Adjustment of the electron affinity of Sb2S3 (single layer) by strain along a shortest lattice vector under uniaxial stress

The following runs, performed with TPSS in VASP 6.6.1, seek the strain along a shortest lattice vector under uniaxial stress that brings the electron affinity of Sb2S3 (single layer) to 3.921 eV, with a tolerance of 0.010 eV. The structural parameters on which these values rest were obtained in an earlier relaxation with r2SCAN. Calculations are available only at the following settings: -1.6, -0.8, 0, +0.8 and +1.6 %.

The search begins at 0 %, where the result is 4.072 eV.

As the result exceeds the target and the direction of change is not yet known, a further run follows at +1.6 %, giving 4.205 eV.

A linear estimate based on the last two results places the target near −1.82 %. The closest setting that can be used is −1.6 %, and it yields 3.921 eV.

The result is within the tolerance, so no further run is needed. In total, three runs were made.

The runs described above are listed below in the order in which they were carried out.

\begin{tabular}{lr}
\hline
strain (\%) & electron affinity (eV) \\
\hline
0 & 4.072 \\
1.6 & 4.205 \\
-1.6 & 3.921 \\
\hline
\end{tabular}